HfPtSe4 (P2/m): adjusting the pressure to match a given lattice parameter c

Here is a search problem. For HfPtSe4 (P2/m), at which pressure does the lattice parameter c come to 5.859 Å within 0.020 Å? The runs use PBE+D3(BJ) in VASP. For this exercise, a calculation can be done at 0, 2, 4, 6 and 8 GPa, but not in between or beyond these values.

Our first try is at 0 GPa, and it comes out at 6.100 Å. With the result too high, we use a piece of physics: pressure usually shortens the lattice parameters. That puts the next setting at 4 GPa, and the calculation gives 5.934 Å.

Using a linear estimate through the last two points gives about 5.8 GPa. The nearest setting is 6 GPa, and there the value is 5.864 Å. That is within the tolerance of the target, so no further runs are needed.